# Worked exercise: searching crystals that contain nitrogen for a given band gap

Calculations with r2SCAN+rVV10 in the unnamed plane-wave code, one candidate at a time, are used to find which of 12 crystals that contain nitrogen has a band gap of 3.5 eV, within 0.2 eV. We start from known values. The volume per atom of each candidate has been calculated before, and the table shows the results.

| candidate | structure | volume per atom (Å³) |
|---|---|---|
| GaN | Cmcm | 11.1 |
| ZrN | rock salt | 12.0 |
| Ta2N | P-3m1 | 13.3 |
| TaN | rock salt | 10.6 |
| BN | P6_3/mmc | 8.8 |
| TaN | P-62m | 11.3 |
| BN | wurtzite | 5.9 |
| GaN | zinc blende | 11.3 |
| Al2GaN3 | Imm2 | 10.7 |
| GaN | wurtzite | 11.3 |
| GaAl3N4 | P4/mmm | 8.5 |
| BN | R3m | 8.8 |

Since earlier results for crystals that contain nitrogen show the band gap mostly falling as the volume per atom rises, we choose candidates with this in mind.

A calculation for Ta2N comes first and yields 0.0 eV.

Too low. We therefore choose TaN (rock salt), whose volume per atom is smaller (10.6 Å³), and find 0.0 eV.

This is too low, so we turn to a crystal with a smaller volume per atom: GaAl3N4, with 8.5 Å³. It gives 3.2 eV.

The result is below the target. The next candidate should have a smaller volume per atom, so we take BN (wurtzite) (5.9 Å³) and obtain 5.7 eV.

Let us take stock. The rule behind the search, applied to the results we have, says the wanted crystal should have a volume per atom from 5.9 Å³ to 8.5 Å³. Checking the untried candidates shows that none has a value there. The search therefore finishes without a match, and the closest result is still GaAl3N4's, at 3.2 eV.